To find the pressure that gives Sr2CaWO6 (Fm-3m) a change in volume per atom of -2.895 % (within 0.200 %), we ran a series of PBEsol calculations in Quantum ESPRESSO. Only the settings 2, 4, 6 and 8 GPa can be used here, so any value in between has to be judged from these runs.

Run 1 is at 2 GPa and yields -1.500 %. Starting from an extreme setting, the first result was too high. Settings on that side are exhausted by definition, so we move inward to 6 GPa. The result there is -4.123 %.

From a linear estimate through the last two points, the target should be reached at roughly 4.1 GPa. Running at the nearest setting, 4 GPa, gives -2.862 %. That result is close enough to the target, and the search ends.

The table below lists all runs described above, in the order in which they were made.

```
pressure (GPa)  change in volume (%)
2                             -1.500
6                             -4.123
4                             -2.862
```